## Screening crystals of space group R3m for one particular minimum direct gap

Among 12 crystals of space group R3m, we look for a minimum direct gap of 0.57 eV, within 0.06 eV. Calculations with PBE+D3(BJ) in GPAW handle one candidate at a time. For each candidate, the volume per atom comes from earlier calculations. They are listed below.

```
candidate   volume per atom (Å³)
MoAsBr                    19.747
TaNbMo2O11                15.571
CeZrS2O2                  18.098
InS                       25.949
AlInPCl                   22.700
Bi2Te2S                   30.444
MoS2                      17.161
WTeSe                     21.950
CaMgPBr                   23.760
Mg2PI                     29.048
GaInSe3                   25.387
Zn2TeSe                   25.288
```

In earlier results for crystals of space group R3m, those with a larger volume per atom mostly had a smaller minimum direct gap. This rule shapes which candidate comes next. Starting with CeZrS2O2, we get 1.12 eV. This is above the target. A candidate with a larger volume per atom should help, and WTeSe has one, at 21.950 Å³. Its result is 1.44 eV. The guide misleads here. The result for WTeSe moved away from the target, showing that the volume per atom is not everything. We keep going. A larger volume per atom should bring the value down. So we try Mg2PI, at 29.048 Å³. The result is 1.17 eV. That is too high, so the next candidate should have a larger volume per atom. The choice is Bi2Te2S, whose volume per atom is 30.444 Å³. It gives 0.58 eV. That result is close enough to the target of 0.57 eV. The search ends with this crystal.